The aim was to find, among 15 crystals that contain arsenic, one whose band gap is 0.292 eV to within 0.050 eV. I used PBE+SOC in GPAW and calculated one candidate at a time. Before the calculations, the crystal structures had been relaxed with PBEsol.

The mean atomic mass of each candidate is already known and is listed below.

\begin{tabular}{lrr}
\hline
candidate & structure & mean atomic mass (u) \\
\hline
NbMoAs2 & P-6m2 & 84.67 \\
Ga3AsP2 & Imm2 & 57.67 \\
TaAs & WC type & 127.94 \\
Al4SbAs2P & P-42m & 51.31 \\
BaCd2As2 & P-3m1 & 102.40 \\
Al3SbAs2 & P3m1 & 58.76 \\
GaAlAs2 & Pmn2\_1 & 61.64 \\
Al4As3P & P-43m & 45.46 \\
Nb2AsC & P6\_3/mmc & 68.19 \\
Nb2AsP & Imm2 & 72.93 \\
In2AsP & R-3m & 83.88 \\
GaInAsP & P3m1 & 72.61 \\
SrCd2As2 & P-3m1 & 92.46 \\
Ga2AsP & R-3m & 61.34 \\
Ta2AsP & Imm2 & 116.95 \\
\hline
\end{tabular}

I relied on a trend seen in earlier results for crystals that contain arsenic: where the mean atomic mass is higher, the band gap mostly falls.

A first run for NbMoAs2 gives 0.000 eV. That is too low, so I turned next to a crystal with a lower mean atomic mass: GaInAsP, whose mean atomic mass is 72.61 u. It gives 0.299 eV. I therefore take this crystal as the answer to the search, after two runs in total.